The runs below search for the biaxial strain in its plane that gives Sb2TeSe2 (single layer) an ionisation energy of 5.553 eV, allowing 0.020 eV either way. They were done with r2SCAN in VASP. Calculations exist at -3, -1.5, 0, +1.5 and +3 %. Settings in between were not run.

At 0 %, the first calculation gives 5.665 eV. The result lies above the target. To learn which way to go, a second run is made at +1.5 %, giving 5.744 eV. A straight line through the last two runs reaches the target at about -2.1 %. The nearest available setting is -1.5 %, which gives 5.553 eV. This meets the target of 5.553 eV within the tolerance. The search took three runs in total.

The runs described above are summarised in the table below, in the order in which they were performed.

<table>
<tr><th>strain (%)</th><th>ionisation energy (eV)</th></tr>
<tr><td>0</td><td>5.665</td></tr>
<tr><td>1.5</td><td>5.744</td></tr>
<tr><td>-1.5</td><td>5.553</td></tr>
</table>